Calculations with PBE in VASP determine at which pressure the Fermi velocity of SnPbBiP (R3m) reaches 5.9 ×10⁵ m/s, to within 0.1 ×10⁵ m/s. The accessible settings are limited to 0, 1, 2, 3 and 4 GPa.

Starting at 2 GPa, the value is 6.5 ×10⁵ m/s.

One run cannot show the direction for a value above the target. A run at 4 GPa is added and gives 5.9 ×10⁵ m/s. This matches the target within the tolerance. The search ends here, after two runs.